Finding a crystal with a wanted ionisation energy among films that contain magnesium

Using PBE in VASP, we will calculate the ionisation energy of 11 films that contain magnesium one by one until we find one at 4.59 eV, allowing a deviation of 0.10 eV. The table below collects the band gap for all candidates, known from earlier calculations.

```
candidate	crystal structure	film	band gap (eV)
MgNiO2(10-10)	R-3m	3.5 Å	0.56
Mg3Te2Se(10-10)	–	12 Å, Se at the surface	2.35
MgCdO2(110)	P4/mmm	6.9 Å	0.44
CaMgS2(10-10)	R-3m	5.6 Å	2.09
Mg5ZnO6(100)	C2/m	19.2 Å	3.09
SrMgO2(001)	Pnma	5.7 Å	2.87
Mg3TeSeS(11-20)	P3m1	4.3 Å	2.98
MgZnSeS(11-20)	R3m	4.0 Å	2.96
MgZnF4(100)	P-42_1m	7.1 Å	4.56
CsMgCl3(11-20)	P6_3/mmc	14.9 Å	4.69
Mg2Si(110)	antifluorite	4.5 Å	0.56
```

For films that contain magnesium, earlier results show a common pattern: when the band gap is larger, the ionisation energy is mostly higher as well. Let's use that to pick candidates.

1. As a first try, Mg3TeSeS(11-20) gives 6.14 eV.
2. That is too high, so next is a crystal with a smaller band gap: CaMgS2(10-10), at 2.09 eV. It gives 4.64 eV.

That value is close enough to the target of 4.59 eV, and this crystal is the one the search was after. It took two runs.